# Which of the phosphorus-doped crystals has the required change in volume per atom?

Among 11 phosphorus-doped crystals, which one has a change in volume per atom equal to -1.220 %, to within 0.060 %? We answer this by calculating the change in volume per atom of candidates in turn, using LDA in CP2K 2026.2. We begin with the distance to the site's neighbours of each candidate, known from previous calculations and set out below.

| candidate | crystal structure | defect | mean distance to neighbours (Å) |
|---|---|---|---|
| ZrSnSe3S | P3m1 | P-doped, cell of 24 atoms | 2.5550 |
| CdHgSeS | P3m1 | P-doped, cell of 36 atoms | 2.4576 |
| Ga2InSb2As | P3m1 | P-doped, cell of 24 atoms | 2.5059 |
| Bi2Se | P-3m1 | P-doped, cell of 36 atoms | 2.9470 |
| GeSb2Te2Se2 | R-3m | P-doped, cell of 28 atoms | 2.8201 |
| Si2Ge5Sn | P3m1 | P-doped, cell of 32 atoms | 2.4021 |
| Sb2TeSe2 | R3m | P-doped, +3% biaxial strain in the (0001) plane, cell of 35 atoms | 2.6453 |
| Si3Ge2 | R-3m | P-doped, cell of 30 atoms | 2.3744 |
| Si3GeC2 | I-4m2 | P-doped, cell of 30 atoms | 2.2202 |
| Al2InAs3 | C222 | P-doped, cell of 24 atoms | 2.4237 |
| ZrSeS | C2/m | P-doped, cell of 36 atoms | 2.5254 |

In earlier results for phosphorus-doped crystals, those with a larger distance to the site's neighbours have mostly had a smaller change in volume per atom, so we choose candidates with this in mind.

The first candidate is P-doped GeSb2Te2Se2, whose change in volume per atom comes out at -0.763 %. That is too high, so we turn to a crystal with a larger distance to the site's neighbours: P-doped Bi2Se, whose distance to the site's neighbours is 2.9470 Å. It gives -1.220 %. This crystal is therefore the one we wanted, found after two runs.